Calculations with rVV10 in the unnamed plane-wave code are used to find the strain along [0001] under uniaxial stress that gives Si7GeC8 (P3m1) a mean nearest-neighbour distance of 1.9164 Å, with a tolerance of 0.0010 Å. Runs are available at -1, 0, +1 and +2 % and at no intermediate or further settings.

The run at 0 % is the first and gives 1.9074 Å.

Because stretching a crystal usually moves its atoms apart, a value that is too low indicates which side to search. The next setting was +1 %, and the result was 1.9128 Å.

A linear estimate from the last two results gives about +1.7 %. The closest setting that can be used is +2 %, and it gives 1.9165 Å.

This is sufficiently close to the target of 1.9164 Å, so the search ends after three runs.